Selecting one of the crystals that contain sulfur by its shear modulus

Among 10 crystals that contain sulfur, we look for one with a shear modulus of 18.9 GPa ± 0.8 GPa. Candidates are calculated one by one with r2SCAN+D3(BJ) in VASP 6.6.1.

Each candidate's formation energy is already available from earlier calculations, as shown here.

| candidate | formation energy (eV/atom) |
|---|---|
| ZrSeS (P2/m) | -1.72 |
| CSO (R3m) | -0.59 |
| AlGePS (P3m1) | -0.56 |
| Al4TeSe2S (P3m1) | -0.73 |
| CS2 (rutile) | 0.19 |
| SiTeS (Ima2) | -0.40 |
| Al2SeS (Cm) | -0.87 |
| BiSbS3 (R3m) | -0.38 |
| Al4TeSeS2 (P3m1) | -0.77 |
| HfPtS4 (P3m1) | -1.19 |

In earlier results on crystals that contain sulfur, the shear modulus was mostly lower for those with a higher formation energy. This trend guides the choice.

1. For ZrSeS, the first candidate, the calculated shear modulus is 24.6 GPa.
2. To bring the value down, the next choice has a higher formation energy: HfPtS4, with -1.19 eV/atom, giving 27.3 GPa.
3. The rule of thumb fails for HfPtS4, whose result is further from the target. Since the formation energy does not tell the whole story, the search continues. Since the value exceeds the target, we pick Al4TeSe2S, with a higher formation energy of -0.73 eV/atom. Its result is 18.7 GPa.

The result meets the target, so this crystal ends the search.